We wanted to find the pressure at which H5C7 (P2_1) had a minimum direct gap of 3.44 eV, give or take 0.04 eV. For that we ran HSEsol in the unnamed code. The geometries came from an earlier relaxation with r2SCAN+D3(BJ). Only the settings 0, 1.5, 3 and 6 GPa are admissible for the calculations.

To begin with we ran at 0 GPa, and the result was 3.55 eV. That first run, at the outermost setting, gave a value that was too high. Nothing lay past it, so we went the other way to 1.5 GPa, and the result was 3.36 eV. No available setting gave a result within the tolerance of the target. The two neighbours 0 GPa and 1.5 GPa straddled 3.44 eV, and 1.5 GPa was the closer of them, with 3.36 eV. A straight line through both results crossed the target near 0.9 GPa.